# Screening crystals that contain oxygen by density

To find which of 8 crystals that contain oxygen reaches a density of 6.333 g/cm³ within 0.100 g/cm³, calculations with r2SCAN in the unnamed code are made candidate by candidate. For every candidate the mean atomic mass is already known, as listed below.

```
candidate           mean atomic mass (u)
BaAl2SnO6 (P4/mmm)                    41
Al2O3 (Pna2_1)                        20
SrCaHf2O6 (Pmm2)                      58
TaNb2AsO10 (Amm2)                     43
YAl6InO12 (P1)                        28
HfMoO5 (C2/m)                         51
Ga3InO6 (R3)                          42
LiNb2O5 (Pmmn)                        34
```

Earlier results for crystals that contain oxygen show that those with a higher mean atomic mass mostly have a higher density, which guides the choice among these candidates.

1. For Ga3InO6, the first candidate, the result is 6.740 g/cm³.
2. That is too high, so a crystal with a lower mean atomic mass comes next: LiNb2O5, whose mean atomic mass is 34 u. It gives 4.617 g/cm³.
3. By a linear estimate from the last two results, the target corresponds to a mean atomic mass of about 40 u. The closest remaining candidate, BaAl2SnO6 at 41 u, gives 6.318 g/cm³.

So BaAl2SnO6, with 6.318 g/cm³, is the crystal sought, found after three runs.